## Finding the biaxial strain in the (001) plane that gives Ba2ZrTiO6 (Pmm2) the right minimum direct gap

This search looks for the biaxial strain in the (001) plane that brings the minimum direct gap of Ba2ZrTiO6 (Pmm2) to 2.534 eV, to within 0.009 eV, using PBE in VASP. Runs are available at 0, +1, +2 and +3 % and at no other settings.

At 0 %, the opening run comes out at 2.725 eV. The search began at the edge of the range, where the result turned out too high. That narrowed the options to settings on one side only, and the following run, with +2 %, gives 2.606 eV. A straight line through the last two runs reaches the target at about +3.2 %. The nearest available setting is +3 %, which gives 2.539 eV. With 2.539 eV at +3 %, the target is met, and the search ends after three runs.